### Finding the share of Se replaced by S that gives MgSe (zinc blende) a target lattice parameter a

Target: a lattice parameter a of 5.65 Å for MgSe (zinc blende), within 0.01 Å. The share of Se replaced by S is varied. Runs use SCAN in GPAW. Runs are available only at 0, 25, 50 and 100 %.

At 25 %, the first run gives 5.87 Å. The result is too high. One point does not give a direction. So the next run is at 100 %, giving 5.65 Å. This meets the target of 5.65 Å. No further runs.